**Crystals that contain carbon: screening for a target maximum zone-centre phonon frequency without LO shift**

Among 16 crystals that contain carbon, we look for a maximum zone-centre phonon frequency without LO shift of 451 cm⁻¹ within 30 cm⁻¹, running PET-OMat-S calculations in UPET 0.3.1 for one candidate at a time.

For every candidate, the mean atomic mass is known in advance. The table lists it.

```
candidate          mean atomic mass (u)
TaVWC2 (R3m)                      87.95
HfCrAlC (P6_3mc)                  67.37
Cr4AlSnC2 (P-6m2)                 47.21
HfVWC3 (P3m1)                     74.88
Ta6NbC7 (Immm)                    90.19
NbSiSnC (Cm)                      62.93
Ge2Pb5C3 (Imm2)                  121.73
CeB3C3 (R3m)                      29.80
TaV2CrC4 (C2/m)                   47.86
Hf2TiMoC4 (C2/m)                  68.61
SnC5N8 (I-4)                      20.77
ScMoC2 (P6_3/mmc)                 41.23
PrCu3C2 (P6/mmm)                  59.26
VCr3B3C (Amm2)                    31.42
Hf2TiCN2 (P3m1)                   74.15
TaNbSiC (R3m)                     78.49
```

Earlier results for crystals that contain carbon show that those with a higher mean atomic mass mostly have a lower maximum zone-centre phonon frequency without LO shift, and this guides the choice.

The search begins with ScMoC2. Its maximum zone-centre phonon frequency without LO shift is 645 cm⁻¹.

The last value lies above the target, so the next candidate needs a higher mean atomic mass. We choose NbSiSnC (62.93 u), which gives 755 cm⁻¹.

NbSiSnC does not follow the rule of thumb: its result moves away from the target. Other factors besides mean atomic mass play a part, and we keep searching. To bring the value down, we take Ta6NbC7, a crystal with a higher mean atomic mass of 90.19 u. The result is 620 cm⁻¹.

To bring the value down, we take Ge2Pb5C3, a crystal with a higher mean atomic mass of 121.73 u. The result is 460 cm⁻¹.

This crystal meets the criterion, and the search closes.